## Tuning the volume per atom of Ni2Pt2Si3Ge (Pm) by strain along [100] under uniaxial stress

At which strain along [100] under uniaxial stress does the volume per atom of Ni2Pt2Si3Ge (Pm) reach 14.114 Å³, within 0.004 Å³? PET-OMat-S calculations in UPET answer this. Runs can be done only at -1.5, -0.75, 0, +0.75 and +1.5 %.

At +1.5 %, the first result is 14.152 Å³. The current result is too high. Because stretching a crystal usually gives it more volume, the step goes to 0 %. It gives 14.114 Å³. The result is close enough to 14.114 Å³, and the search ends here.